## Finding a crystal of chosen minimum optical phonon frequency among elemental crystals

Among 13 elemental crystals, the task is to find a crystal whose minimum optical phonon frequency is 81.0 cm⁻¹ to within 4.0 cm⁻¹. The minimum optical phonon frequency is calculated with MACE-MPA-0, in MACE 0.3.16, candidate by candidate.

Earlier calculations supply the mean nearest-neighbour distance for the candidates, tabulated here.

```
candidate      mean nearest-neighbour distance (Å)
Sb (R-3m)                                    2.933
Lu (hcp)                                     3.416
Na (hcp)                                     3.720
Zr (hcp)                                     3.196
Mg (hcp)                                     3.175
Al (P6_3/mmc)                                2.843
C (P6_3/mmc)                                 1.550
Co (hcp)                                     2.476
Si (P6_3/mmc)                                2.368
Au (hcp)                                     2.937
Mn (hcp)                                     2.495
Ti (hcp)                                     2.885
Ru (P6_3/mmc)                                2.687
```

Earlier results for elemental crystals show that those with a larger mean nearest-neighbour distance mostly have a lower minimum optical phonon frequency, which guides the choice.

First comes Au. Its minimum optical phonon frequency is 38.5 cm⁻¹. Too low, so the search moves to a smaller mean nearest-neighbour distance and takes Al, with 2.843 Å. The result is 80.4 cm⁻¹. This crystal is the one sought, and the search ends.